Calculations with PBE+D3(BJ) in VASP were used to find the biaxial strain in the (0001) plane that brought the strain normal to the plane of Ga2TeS (P-6m2) to -1.30 %, within 0.10 %. We could run the calculations at -1.5, -0.75, +0.75 and +1.5 %, and at no other settings.

The first run, at -0.75 %, gave 0.47 %.

Since the value was too high and a crystal that is stretched in a plane usually gets thinner across it, the setting was moved to +0.75 %. That run gave -0.51 %.

From a straight line through the last two points, the target lay at about +1.96 %. At +1.5 %, the nearest available setting, the result was -1.25 %.

The result lay within the tolerance, so the search stopped there.

Runs, in the order made:

| strain (%) | normal strain (%) |
|---|---|
| -0.75 | 0.47 |
| 0.75 | -0.51 |
| 1.5 | -1.25 |